At which biaxial strain in the (0001) plane does the minimum optical phonon frequency of PdTe2 (CdI2 type) reach 77.33 cm⁻¹, within 0.90 cm⁻¹? This is determined by calculations with PBEsol in GPAW 26.7.0. Runs are possible only at the following settings: 0, +1.2, +2.4 and +3.6 %.

The search begins at 0 %, which gives 81.37 cm⁻¹. The first run was made at an end of the available range and gave a value that was too high, so only settings on one side remain. +1.2 % was run next and gave 77.40 cm⁻¹. This is within the tolerance, and the search ends.